Calculations (PBEsol, VASP) are used to find at which biaxial strain in the (110) plane the mean nearest-neighbour distance of Ba3Mo2O7 (I4/mmm) equals 2.1478 Å, to within 0.0020 Å. The available settings are limited to -3, -2, -1 and 0 %.

A first run at 0 % gives 2.1942 Å.
Because stretching a crystal usually moves its atoms apart, and the value obtained so far is too high, the search was moved to −1 %. This run gave 2.1782 Å.
The last two runs, joined by a straight line, put the target near −2.9 %. At −3 %, the nearest available setting, 2.1472 Å is obtained.
The value is within the tolerance, and the search was stopped here, after three runs.